### Finding a crystal with a set elastic constant C12 among crystals that contain sodium

We searched 12 crystals that contain sodium for one with an elastic constant C12 of 10.5 GPa (within 1.0 GPa). Candidates were calculated one after another with r2SCAN in GPAW. From earlier calculations we had the following values of volume per atom for the candidates.

| candidate | structure | volume per atom (Å³) |
|---|---|---|
| CsNa2Sb | Heusler | 32.86 |
| Cs2NaYCl6 | Fm-3m | 30.92 |
| NaGaS2 | I-42d | 22.93 |
| CsNaHI | P4mm | 37.24 |
| Na2CdSiS4 | I-42m | 24.25 |
| NaCuAs | P6_3/mmc | 20.29 |
| NaAu3Se2 | P-3m1 | 27.09 |
| NaPb3 | Cu3Au type | 29.17 |
| NaLiS | P6_3/mmc | 17.70 |
| NaLi5Sb2 | P3m1 | 21.44 |
| NaSnP | P6_3mc | 25.52 |
| CsNa2P | Heusler | 27.17 |

Earlier results had shown that, for crystals that contain sodium, the volume per atom and elastic constant C12 mostly move in opposite directions, a larger volume per atom going with a lower elastic constant C12. This informed the choice. A first calculation for NaAu3Se2 gave 26.6 GPa. This was too high, so a crystal with a larger volume per atom came next: CsNa2Sb, whose volume per atom is 32.86 Å³. It gave 8.4 GPa. From a linear estimate through the last two results, the target lay near a volume per atom of 32.19 Å³. Of the candidates left, Cs2NaYCl6 came closest with 30.92 Å³. It gave 10.9 GPa. So this was the crystal in question, found after three runs.